# Which of the crystals that contain indium has the desired band gap?

Out of 13 crystals that contain indium, we look for a crystal whose band gap comes to 0.6 eV, allowing 0.1 eV. Its band gap is computed candidate by candidate with PBEsol+D3(BJ) in SIESTA 5.4.2. It should be kept in mind that the geometries come from a prior relaxation with PBE.

The following table gives the known mean atomic mass of each candidate.

| candidate | mean atomic mass (u) |
|---|---|
| In3SbAs2 (Imm2) | 102.68 |
| AlGa2InO6 (R3) | 37.72 |
| GaInAsP (R3m) | 72.61 |
| GaIn2Sb2As (Pm) | 102.97 |
| Al3GaIn2N6 (P3m1) | 38.70 |
| AlGaIn2O6 (R3) | 42.23 |
| In2BSb2As (Pm) | 93.15 |
| GaInP2 (R3m) | 61.62 |
| InSb (wurtzite) | 118.29 |
| InPS4 (I-4) | 45.67 |
| AlGa2In3P6 (Cm) | 58.06 |
| Al2GaInN4 (I-4) | 36.82 |
| GaInAsP (Pmn2_1) | 72.61 |

Earlier results for crystals that contain indium show that those with a higher mean atomic mass mostly have a smaller band gap. This trend guides the choice of which candidate to try next.

1. Taking Al2GaInN4 first, we obtain 2.0 eV.
2. Because the last value is too high, the next candidate should have a higher mean atomic mass. GaInAsP (R3m), at 72.61 u, is chosen and yields 0.2 eV.
3. A linear estimate from the last two results places the target at a mean atomic mass of roughly 64.66 u. Among those left, GaInP2, with 61.62 u, is nearest, and its result is 0.6 eV.

With that, the search is over, since this crystal matches the target within the tolerance after three runs.